The aim is the pressure that brings the minimum optical phonon frequency of ZrNbSi2 (Pmmm) to 44 cm⁻¹, within 1 cm⁻¹. Calculations with PBEsol in VASP 6.6.1 answer this. Calculations are available only at 2.5, 5, 7.5 and 10 GPa.

A first run at 10 GPa gives 72 cm⁻¹.
With the first run at an end of the range and its value too high, the remaining candidates all lie on one side. 7.5 GPa comes next and yields 65 cm⁻¹.
Since the last step fell short, the run at 2.5 GPa, further in the same direction, follows and gives 45 cm⁻¹.
This lies within tolerance, so the search stops after three runs.